Finding the share of Sc replaced by Y at which CuScO2 (R-3m) reaches a target maximum zone-centre vibration frequency

Calculations with HSE06 in the unnamed code were used to determine the share of Sc replaced by Y at which CuScO2 (R-3m) attains a maximum zone-centre vibration frequency of 700.70 cm⁻¹, within 1.00 cm⁻¹. Only the settings 0, 33.3, 66.7 and 100 % are accessible in the present set of runs.

Starting from 66.7 %, we obtain 683.84 cm⁻¹. Being too low, the result alone does not indicate the way to go, so we tried 100 % next and obtained 673.63 cm⁻¹. The linear estimate from the last two runs is about 12 %. Choosing the nearest setting, 0 %, gives 701.30 cm⁻¹. Since this result is within the tolerance, no further runs were needed. In total, the search took three runs.